Dependence of the lattice parameter a of HfTiO4 (Cm) on share of O replaced by N

The question addressed here is at which share of O replaced by N the lattice parameter a of HfTiO4 (Cm) reaches 12.8524 Å, within 0.0080 Å. It is answered by PET-OMat-S calculations in UPET 0.3.1. Runs can be performed at 0, 4.17, 6.25 and 12.5 % and at no other settings.

The search begins at 12.5 %, where the value is 13.0048 Å.

The search began at an extreme of the available settings. The value obtained there was too high, which leaves only settings on one side. Of these, 6.25 % is taken next and gives 12.9408 Å.

Since the last step moved towards the target without reaching it, the setting is advanced further, to 4.17 %, where the value is 12.9232 Å.

The change was in the right direction but insufficient, so the next run is made further on, at 0 %. It yields 12.8480 Å.

This value meets the target of 12.8524 Å within the tolerance, and no further run is needed.